## Locating a crystal with a chosen volume per atom among crystals that contain tellurium

Aim of this experiment: find, among 10 crystals that contain tellurium, one with a volume per atom of 21.47 Å³ (tolerance 0.30 Å³). Method: PBEsol in GPAW, one candidate after the other. For every candidate, the mean atomic mass is known beforehand. It is given in the following table.

```
candidate,structure,mean atomic mass (u)
Ga2TeS2,I4_1md,66.23
Cu3SbTe2S2,C2,78.96
Zn2Be2Te2SeS,P3m1,64.38
Fe4Te3S,Pmm2,79.78
Cd4Te2SeS,Pmm2,101.98
Ge5Te3S2,Cm,81.01
GaAgTeSe,I2_12_12_1,96.04
MgZn3Te4,Cm,91.36
AlCuTe2,R3m,86.43
Hg3PtTeSe3,P4/mmm,145.17
```

For crystals that contain tellurium, earlier results indicate that the volume per atom is mostly larger when the mean atomic mass is higher. The next candidate is chosen with this in mind.

The first candidate is Cd4Te2SeS. Its volume per atom comes out as 29.89 Å³.

That is too high, so a crystal with a lower mean atomic mass is next: Zn2Be2Te2SeS, with a mean atomic mass of 64.38 u. It gives 21.59 Å³.

That meets the target of 21.47 Å³, so the search stops with this crystal.